# BaZnSO (Cmcm): matching a target volume per atom by adjusting the strain along [100] under uniaxial stress

The question here is at which strain along [100] under uniaxial stress the volume per atom of BaZnSO (Cmcm) reaches 19.20 Å³, within 0.01 Å³. We answer it with r2SCAN+D3(BJ)-ATM calculations in the unnamed plane-wave code. Runs can be done at -3, -2, -1 and 0 %, but not at any setting in between or beyond.

A first calculation at -3 % yields 19.05 Å³. Physics helps here: stretching a crystal usually gives it more volume. As the current value is too low, we move to -2 %. The result is 19.13 Å³. A straight line through the last two runs reaches the target at about -1.1 %. The nearest available setting is -1 %, which gives 19.20 Å³. This lies within the tolerance, and we stop here after three runs.